We look for the pressure that brings the mean nearest-neighbour distance of BaSn2AsP (P4mm) to 2.794 Å, with a tolerance of 0.006 Å, using r2SCAN calculations in GPAW 26.7.0. The set of available settings is limited to 0, 1.5, 3 and 6 GPa.

We start at 6 GPa, which gives 2.682 Å. Our value is too low. It is known that pressure usually brings the atoms closer together, so the search continues with 3 GPa. This gives 2.731 Å. A straight line through the last two runs reaches the target at about -0.9 GPa. The nearest available setting is 0 GPa, which gives 2.797 Å. The target of 2.794 Å is met within the tolerance, and the search ends here.

For reference, all of the runs are collected in the following table in the order they were made.

```
pressure (GPa)  mean nearest-neighbour distance (Å)
6                                             2.682
3                                             2.731
0                                             2.797
```